Which of the 13 crystals that contain germanium has a mean nearest-neighbour distance of 2.478 Å? A result within 0.030 Å is accepted, and the mean nearest-neighbour distance is obtained for each candidate separately from PBEsol calculations in VASP. The following table gives the known mean atomic mass of every candidate.

```
candidate    structure  mean atomic mass (u)
Ge2SiN4            R3m                    33
Mn2CoNiGe2       P-6m2                    62
W2MoSi3Ge3          C2                    85
Si2GeSnC4           Pm                    37
Zr2GeO6           Immm                    39
GeSnPb2S6         Amm2                    80
Ge3SnTe2Se2         Cm                    94
Zn2GePbAs4          C2                    89
ZrGe3O8             Pm                    36
NbCrGe           P-62m                    73
Zr2SiGeO8        I-4m2                    34
Ta2GeC           P-4m2                   112
Cu4SiGeS6           P1                    46
```

Earlier results for crystals that contain germanium show that those with a higher mean atomic mass mostly have a larger mean nearest-neighbour distance. This is used to guide the choice of the next candidate.

The first candidate chosen is Mn2CoNiGe2. Its mean nearest-neighbour distance is calculated as 2.390 Å. The value lies below the target. A candidate with a higher mean atomic mass is therefore needed, and NbCrGe, with 73 u, is calculated, giving 2.499 Å. The crystal sought has thus been found, after two runs.